The question is which of 9 crystals that contain manganese has a density of states near the Fermi level of 0.615 states/eV per atom, within 0.010 states/eV per atom. I calculated the density of states near the Fermi level for one candidate at a time, with LDA (VWN) in FLEUR MaX-R8.1. The geometries come from an earlier relaxation with LDA. That is not the method behind the values here.

Each candidate's mean atomic mass is already available. I list them below.

| candidate | structure | mean atomic mass (u) |
|---|---|---|
| VMn | CsCl type | 52.9 |
| VMn2AuO4 | Pmmm | 52.7 |
| Mn2AuPd | Heusler | 103.3 |
| TiMn2AuO4 | Pmmm | 52.3 |
| Mn2CoAuO4 | Pmmm | 53.7 |
| MnCdTe2 | P-3m1 | 105.6 |
| Mn2Co4SiSb | R-3m | 61.9 |
| Mn2NiAuO4 | Pmmm | 53.7 |
| Mn2Co4GeSb | R-3m | 67.5 |

Earlier results for crystals that contain manganese show that those with a higher mean atomic mass mostly have a higher density of states near the Fermi level. I used that to choose among the candidates. VMn2AuO4 came first. Its density of states near the Fermi level is 0.512 states/eV per atom. This falls short. Mn2Co4GeSb has a higher mean atomic mass, 67.5 u, so I tried it next. It gives 0.608 states/eV per atom. This is the one. The search among the crystals stops here.